The task is to find, among 14 crystals that contain zinc, a crystal with a maximum zone-centre phonon frequency without LO shift of 299.1 cm⁻¹, to within 10.0 cm⁻¹. Each candidate is calculated separately with LDA in SIESTA 5.4.2.

Before we begin, it helps to see what is known. Earlier calculations give the following volumes per atom for the candidates.

```
candidate,structure,volume per atom (Å³)
ZnCd2Hg2Te5,Imm2,32.30
Zn2Si,antifluorite,15.83
ZnHgTeSe,Pmm2,28.21
ZnTlF3,cubic perovskite,13.24
ZnAu2,cubic Laves,17.75
Zn3CdCl8,R-3m,20.77
ZnTe,P6_422,24.96
LiZnN,half-Heusler,9.23
ZnAl2S4,spinel,17.63
Zn7SeS6,Imm2,18.95
Mg2ZnAsP,P3m1,18.58
MgZnSe2,P-6m2,22.81
ZnCd2Hg2Se5,Imm2,26.69
ZnHgS2,P-6m2,21.58
```

Earlier results for crystals that contain zinc show that those with a larger volume per atom mostly have a lower maximum zone-centre phonon frequency without LO shift. We use this to guide the choice. The first candidate is Mg2ZnAsP, which gives 354.7 cm⁻¹. That is too high, so next we pick a crystal with a larger volume per atom: ZnHgS2, at 21.58 Å³. It gives 304.1 cm⁻¹. We stop at ZnHgS2. Its value of 304.1 cm⁻¹ meets the target of 299.1 cm⁻¹, after two runs in total.